The task is to find the biaxial strain in its plane that gives ZrTiSe4 (single layer) a mean nearest-neighbour distance of 2.5796 Å within 0.0007 Å. Each run is a PBEsol calculation in VASP. Calculations can only be done at -1, -0.5, 0, +0.5 and +1 %.

I started at -1 %, which gives 2.5693 Å.

So far the value is too low. The next setting follows from the fact that stretching a crystal usually moves its atoms apart, which points to 0 %. Its result is 2.5757 Å.

Drawing a straight line through the last two results gives roughly +0.61 %. The next run is at +0.5 %, the nearest available setting, and gives 2.5791 Å.

That is within the tolerance, so the search stops here.